### Control of mean nearest-neighbour distance in ZnS (P6_3mc) by pressure

The aim is to find the pressure that brings the mean nearest-neighbour distance of ZnS (P6_3mc) to 2.324 Å with a tolerance of 0.002 Å. Calculations are carried out at the r2SCAN+D4 level in the unnamed plane-wave code. The settings considered here are limited to 0, 1.5, 3 and 4.5 GPa.

At 4.5 GPa, the first run returns 2.286 Å. The present value is too low. Because pressure usually brings the atoms closer together, the appropriate next setting is 1.5 GPa, and this yields 2.311 Å.

A linear estimate from the two latest runs gives approximately -0.1 GPa. Running at the nearest available setting, 0 GPa, yields 2.325 Å. The target is reproduced within the tolerance, and the search terminates at this point.

The runs described above are listed below in the order in which they were carried out.

```
pressure (GPa)  mean nearest-neighbour distance (Å)
4.5                                           2.286
1.5                                           2.311
0                                             2.325
```